Target Fermi velocity of NbN (rock salt): scan over pressure

Calculations with WC in FLEUR were run for NbN (rock salt) to find the pressure giving a Fermi velocity of 8.773 ×10⁵ m/s, within 0.006 ×10⁵ m/s. Before these calculations, the structures were relaxed with PBEsol. Only the settings 0, 1.5, 3 and 4.5 GPa were accessible to the calculations.

A first run was made at 0 GPa. It gave 8.648 ×10⁵ m/s. The first result, obtained at the end of the available range, was too low. Only one direction was left to search, and 1.5 GPa was tried next. It gave 8.689 ×10⁵ m/s. The last two runs, joined by a straight line, pointed to about 4.6 GPa. The next run was therefore made at 4.5 GPa, the nearest available setting, and gave 8.771 ×10⁵ m/s. This was close enough to the target, and we stopped the search at that point.